Picking a crystal with a given lattice parameter c from crystals of space group P4/mmm that contain tellurium

Goal: among 8 crystals of space group P4/mmm that contain tellurium, find one whose lattice parameter c is 5.81 Å, allowing 0.02 Å either way. We run AM05 in VASP for one candidate at a time.

We already have the mean atomic mass for each candidate, so we list it here:

| candidate | mean atomic mass (u) |
|---|---|
| Ga2TeS | 74.78 |
| SrMgTe2 | 91.78 |
| InPbTe2 | 144.31 |
| GeSnTe2 | 111.63 |
| NaBiTe2 | 121.79 |
| SnPbTeSe | 133.12 |
| NaLiSc2Te4 | 78.78 |
| Ge2TeSe | 87.96 |

In earlier results for crystals of space group P4/mmm that contain tellurium, the crystals with a larger lattice parameter c were mostly the ones with a higher mean atomic mass, so we use the mean atomic mass to guide the search.

1. Our first calculation is for SnPbTeSe. The result is 6.23 Å.
2. That is too high, so we pick a crystal with a lower mean atomic mass next: SrMgTe2, whose mean atomic mass is 91.78 u. It gives 6.36 Å.
3. For SrMgTe2, the value went the wrong way despite the rule of thumb. Clearly the mean atomic mass does not tell the whole story, but we keep going. To bring the value down, we choose a crystal with a lower mean atomic mass, namely Ga2TeS (74.78 u). The result is 5.54 Å.
4. A linear estimate from the last two results points to a mean atomic mass of roughly 80.38 u. The closest remaining candidate is NaLiSc2Te4, at 78.78 u, which gives 5.80 Å.

The result falls inside the tolerance, so this crystal is the one we were after.